Among 11 films with (11-20) faces, I am looking for one with an ionisation energy of 5.0 eV, within 0.1 eV. I calculate the ionisation energy one candidate at a time with revPBE in SIESTA 5.4.2. All structures were relaxed beforehand with PBE, and I kept them fixed for the calculations reported here.

I start from earlier calculations, which give the band gap for every candidate:

| candidate | crystal structure | film | band gap (eV) |
|---|---|---|---|
| BaCaGa4P4(11-20) | P-3m1 | 7.9 Å | 0.187 |
| Al4InSb5(11-20) | R3m | 6.7 Å | 0.152 |
| NaNbO2(11-20) | P6_3/mmc | 7.4 Å | 0.152 |
| Li2TaNbO6(11-20) | R-3 | 7.8 Å | 2.661 |
| LiTaO3(11-20) | R3c | 10.4 Å | 3.466 |
| LaLuO3(11-20) | P3m1 | 7.5 Å | 3.231 |
| Li2WGeO6(11-20) | R-3 | 10.1 Å | 2.109 |
| SiGe3(11-20) | P3m1 | 6.0 Å, H-capped | 2.087 |
| CsRbI2(11-20) | R-3m | 5.4 Å | 4.329 |
| LiAlO2(11-20) | R-3m | 8.5 Å | 3.669 |
| Al2Ga3P5(11-20) | R3m | 3.9 Å | 2.119 |

I used a trend from earlier results for films with (11-20) faces. Those with a larger band gap mostly also have a higher ionisation energy.

1. I started with LiTaO3(11-20). Its ionisation energy comes out as 6.4 eV.
2. Above target, so the next candidate is SiGe3(11-20), with a smaller band gap of 2.087 eV. It gives 5.0 eV.

This crystal is the one that matches the target of 5.0 eV, so the search is complete.